Using the unnamed code with r2SCAN, we look for the pressure at which the lattice parameter c of Nb3CrN4 (Imm2) comes to 4.957 Å, to within 0.006 Å. Runs are possible only at 0, 3, 6 and 12 GPa.

A first calculation at 0 GPa returns 5.005 Å.

It is known that pressure usually shortens the lattice parameters. With the current value too high, that points to 6 GPa, and the run there gives 4.973 Å.

Since the last step fell short, the next run goes further, to 12 GPa, and gives 4.943 Å.

Closest to the target of 4.957 Å is 12 GPa, at 4.943 Å, but it still lies outside the tolerance, as does the other neighbouring setting. The two settings, 6 GPa and 12 GPa, bracket the target. A straight line between their results meets it at about 9.2 GPa.